The search covers 8 crystals of space group C2/m, with a band gap of 4.7 eV, within 0.1 eV, as the aim. One candidate at a time is calculated with PBEsol in SIESTA. The crystal structures had been relaxed beforehand with LDA.

The table gives the known mean atomic mass of each candidate.

| candidate | mean atomic mass (u) |
|---|---|
| Lu3In2P5 | 90.94 |
| Lu3In2As5 | 112.92 |
| Lu3In2N5 | 82.46 |
| Al2O3 | 20.39 |
| Zn3CuO4 | 40.46 |
| Zn3SnO4 | 47.36 |
| CsSc3Au2Te6 | 118.94 |
| Ga4Hg11P4Cl16 | 90.76 |

Among crystals of space group C2/m, a higher mean atomic mass has mostly come with a smaller band gap in earlier results, which guides the selection.

For Zn3SnO4, the first candidate, the band gap comes out as 0.8 eV. Since the result is too low, Al2O3 is taken next, with its lower mean atomic mass of 20.39 u. It gives 4.7 eV. This crystal is therefore the one sought, found after two runs.